For In2Ge2O7 (C2/m), which pressure gives a lattice parameter a of 6.7667 Å, within 0.0050 Å? We answer this with calculations in VASP, using PBE. The choice of settings is limited to 0, 2.5, 5, 7.5 and 10 GPa, and no further values can be calculated.

We begin at 10 GPa, which gives 6.6627 Å.

The value so far is too low. Since pressure usually shortens the lattice parameters, the next setting to try is 7.5 GPa, which gives 6.6811 Å.

Moving in the same direction, since the last step did not go far enough, we try 5 GPa and obtain 6.7041 Å.

Drawing a straight line through the last two results, we expect the target at about -1.8 GPa. The nearest setting we can use is 0 GPa. It gives 6.7645 Å.

The value lies inside the tolerance, so the search finishes with four runs.

The following table summarises each run in turn, in the order in which the calculations were done.

| pressure (GPa) | a (Å) |
|---|---|
| 10 | 6.6627 |
| 7.5 | 6.6811 |
| 5 | 6.7041 |
| 0 | 6.7645 |